Using LDA in the unnamed code, we searched for the biaxial strain in the plane normal to [111] at which Cu3N (Pm-3m) has an energy above the undeformed crystal of 2.0 meV/atom, within 0.3 meV/atom. Only -2.5, -2, -1.5, -1 and -0.5 % are available as settings for the runs.

The first run, at -0.5 %, gives 0.2 meV/atom. It is known that the energy rises as the crystal is deformed further. The result so far was too low, so the next setting was -1 %. This gave 0.8 meV/atom. We went further in the same direction, to -2 %. This gives 3.4 meV/atom. The target lies between the results at -2 % and -1 %. The next run is at -1.5 %, between the two. It gives 1.9 meV/atom. The search stops here, since the result matches 2.0 meV/atom within the tolerance.

The table summarizes the runs described above in chronological order.

| strain (%) | energy above the undeformed crystal (meV/atom) |
|---|---|
| -0.5 | 0.2 |
| -1 | 0.8 |
| -2 | 3.4 |
| -1.5 | 1.9 |